The lattice parameter a of Zr3WMo2N6 (P3m1) is to be brought to 2.998 Å, within 0.004 Å, by choosing the pressure. r2SCAN calculations in VASP are used. Calculations are available only at 0, 5, 10, 15 and 20 GPa.

The first run is made at 15 GPa. The result is 2.943 Å. The last result was too low. In general, pressure usually shortens the lattice parameters. This led to 5 GPa as the next setting, with a result of 2.978 Å.

By a linear estimate, the target lies at about -0.7 GPa. The run is made at 0 GPa, the nearest possible setting. It yields 2.999 Å. This is within the tolerance, and the search ended.